At which biaxial strain in the (001) plane does the volume per atom of PbBr2 (rutile) come to 38.06 Å³, within 0.02 Å³? Calculations with MACE-MPA-0+D3(BJ) in MACE answer this. Runs are available only at the following settings: -1, -0.5, 0, +0.5 and +1 %.

Run 1 at 0 %: 38.19 Å³. Value so far: too high. Known behaviour: stretching a crystal usually gives it more volume. Next setting: -1 %, result 37.96 Å³.

From a straight line through the two latest results, the target falls at roughly -0.57 %. The closest available setting is -0.5 %. It yields 38.07 Å³. This is within tolerance of the target, and the search ends.

The following table records each run described above, in the order performed.

| strain (%) | volume per atom (Å³) |
|---|---|
| 0 | 38.19 |
| -1 | 37.96 |
| -0.5 | 38.07 |